## Search among films with (110) faces for a given ionisation energy

The aim is to find which of 10 films with (110) faces has an ionisation energy of 6.258 eV, within 0.100 eV. The ionisation energy is calculated with PBE in SIESTA, one candidate at a time.

Earlier calculations provide the band gaps below for the candidates.

| candidate | crystal structure | film | band gap (eV) |
|---|---|---|---|
| BaWO4(110) | I4_1/amd | 8.5 Å | 4.22 |
| GaSb(110) | zinc blende | 13.2 Å | 0.48 |
| ZnSe2(110) | Pa-3 | 9.0 Å | 0.94 |
| Cs2PbCl6(110) | Fm-3m | 7.6 Å | 1.56 |
| Cs2SiF6(110) | Fm-3m | 6.3 Å | 6.97 |
| BaTe(110) | rock salt | 19.7 Å | 1.87 |
| GeSn(110) | zinc blende | 8.8 Å, H-capped | 0.63 |
| BeSiN2(110) | I-42d | 5.8 Å | 2.87 |
| Si2C(110) | Imma | 6.4 Å | 0.21 |
| Ge2N2O(110) | Imm2 | 11.8 Å | 1.68 |

Among films with (110) faces, a larger band gap has mostly gone with a higher ionisation energy in earlier results. The search uses this as a guide. We start with GeSn(110), which gives 4.492 eV. The value is below the target. A candidate with a larger band gap, BaWO4(110) at 4.22 eV, gives 6.620 eV. Linear estimation from the last two results suggests a band gap near 3.61 eV. Among the remaining crystals, BeSiN2(110) with 2.87 eV is closest and gives 6.299 eV. This is within tolerance of the target, 6.258 eV, so this crystal is the one sought. The search took three runs.